### TaNbCo4 (F-43m): solving for the strain along [001] under uniaxial stress at a wanted density

The aim is the strain along [001] under uniaxial stress at which TaNbCo4 (F-43m) has a density of 11.116 g/cm³ (tolerance 0.007 g/cm³). Runs were done with PET-OMat-S in UPET. Only -1, 0, +1 and +2 % can be run, and nothing in between.

First run, at +2 %: 11.069 g/cm³.
Current result: too low. Stretching a crystal usually lowers its density, so the correction points one way, and 0 % is the next run. It gives 11.162 g/cm³.
The last two runs, joined by a straight line, reach the target at roughly +1.0 %. At +1 %, the nearest possible setting, the result is 11.116 g/cm³.
The target was 11.116 g/cm³, and this result is within the tolerance, which ends the search.